Aim: find the biaxial strain in the (010) plane at which WMo3S8 (Imm2) has a minimum direct gap of 1.40 eV (tolerance 0.01 eV). Method: PBE+D3(BJ), run in VASP. Only -2.25, -1.5, -0.75 and 0 % can be run, and nothing else is available.

At 0 % the result is 1.50 eV. An end setting was used first and its value is too high. Only one side is left to search, and -0.75 % comes next, with 1.45 eV. The last two runs, joined by a straight line, meet the target at roughly -1.50 %. Using -1.5 %, the nearest available, gives 1.40 eV. This is close enough to 1.40 eV, so the search ends here, after three runs.